### Screening crystals that contain zirconium for a wanted formation energy

Task: find which of 9 crystals that contain zirconium has a formation energy of −0.415 eV/atom within 0.100 eV/atom, calculating the formation energy with PBE in CP2K for one candidate at a time. From earlier calculations, the candidates have the following volumes per atom.

```
candidate   structure  volume per atom (Å³)
BaSrZrSnO6        I-4                14.566
ZrSiO4         P2_1/m                11.159
Zr2Hf2CN2         R3m                13.872
Zr4Hf3Ge         Pmm2                22.127
BaSrZr2Se6      P-6m2                28.893
ZrHf2Pb3O9       Amm2                14.668
ZrMoGe2          R-3m                18.816
ZrTi2Pb3O9       P4mm                14.408
ZrHf2SnO8          P1                11.994
```

Earlier results for crystals that contain zirconium show that those with a larger volume per atom mostly have a higher formation energy. This guides the choice. The first candidate is ZrHf2Pb3O9, with a formation energy of −2.575 eV/atom. Below the target, so a larger volume per atom is needed: Zr4Hf3Ge, at 22.127 Å³, gives −0.101 eV/atom. Above the target, so a smaller volume per atom is needed: ZrMoGe2, at 18.816 Å³, gives −0.161 eV/atom. Result: none found. The results so far and the search rule place the wanted volume per atom between 14.668 Å³ and 18.816 Å³, but no untried candidate lies in that range. Closest: ZrMoGe2, with −0.161 eV/atom.